The task is to find, among 12 crystals of three elements, one with a maximum atomic spin moment of 4.7 μB, give or take 0.1 μB. Each candidate is calculated in turn with PBE in SIESTA 5.4.2. The volume per atom of every candidate is known from previous calculations. Here they are.

```
candidate,structure,volume per atom (Å³)
FeNiN,P4/mmm,9.814
TiAl3O6,R3,9.351
Co9Ni2Pt,P4/mmm,11.381
MnHgSe2,R3m,28.222
ZnCuO2,P-6m2,11.455
Mn3FeSi4,R3,11.477
Fe2CoCu,Cmmm,11.650
TiTaO4,P-4m2,10.513
FePdIr6,P4/mmm,14.277
MnCu3Sb2,P4mm,17.488
MnInO3,R3m,12.173
Ti2MnCo,P4/mmm,13.157
```

Among crystals of three elements, a larger volume per atom usually goes with a larger maximum atomic spin moment. The search uses this as a guide. The first candidate is FeNiN. Its maximum atomic spin moment comes out at 2.4 μB. The result is too low. The next pick is MnCu3Sb2, with a larger volume per atom of 17.488 Å³. It returns 3.8 μB. That is too low, so the next candidate should have a larger volume per atom. The choice is MnHgSe2, whose volume per atom is 28.222 Å³. It gives 4.7 μB. The result falls within the tolerance. This is the crystal the search set out to find.